**Finding the strain along [111] under uniaxial stress at which Ba2ZrPbO6 (Fm-3m) reaches a target uniaxial stress**

We determine at what strain along [111] under uniaxial stress the uniaxial stress of Ba2ZrPbO6 (Fm-3m) comes to 1.81 GPa within a tolerance of 0.20 GPa. The calculations are carried out with MS0 in VASP. The setup permits computations at -1, -0.5, +0.5 and +1 %, and no further settings are included in the series.

Starting at -0.5 %, we obtain -0.95 GPa.

As the current result is too low and more stretching needs more tensile stress, the search continues on the side this indicates, with +1 %. That run gives 1.85 GPa. This lies within the tolerance around the target of 1.81 GPa, so the search ends here after two runs.